Matching a set density within crystals that contain gold

The search covers 9 crystals that contain gold and seeks a density of 6.2 g/cm³, within 0.2 g/cm³, using MACE-MPA-0 in MACE 0.3.16 for one candidate after another.

The table below gives the known mean atomic mass for all candidates.

| candidate | structure | mean atomic mass (u) |
|---|---|---|
| Y3Au2 | P4/mbm | 132.1 |
| In2Au4Pd3Sb3 | P3m1 | 141.8 |
| InAu2 | I4/mmm | 169.6 |
| CuAu2Sn3 | P-3m1 | 135.6 |
| In3NiAg2Au9 | P3m1 | 159.4 |
| Ni2AuPd | Pmm2 | 105.2 |
| AuPt | Cmmm | 196.0 |
| AuPdSn4Bi4 | P222_1 | 161.4 |
| Zr4CuAuSe8 | F-43m | 89.8 |

Earlier results for crystals that contain gold show that those with a higher mean atomic mass mostly have a higher density. This guides the choice of candidates. A calculation for InAu2, the first candidate, gives a density of 14.1 g/cm³. That is too high, so the next candidate has a lower mean atomic mass: Zr4CuAuSe8, with a mean atomic mass of 89.8 u. It gives 6.1 g/cm³. The crystal therefore fits the target, which ends the search.